Goal: find the thickness of a film with (11-20) faces at which the ionisation energy of AlGaPN (P3m1) reaches 5.90 eV, within 0.02 eV. Calculations with HSE06 in VASP answer this. Relaxation was done separately, with PBE, ahead of these calculations. Calculations are available at 5.3, 7.1, 8.9 and 10.6 Å and at no other settings.

Run one is at 10.6 Å and gives 5.51 eV.

First run at an end of the range: too low. Remaining settings all lie on one side, and 8.9 Å is next, with 5.63 eV.

Not far enough yet. The next run, further along at 7.1 Å, gives 5.89 eV.

Close enough to 5.90 eV, and the search stops here.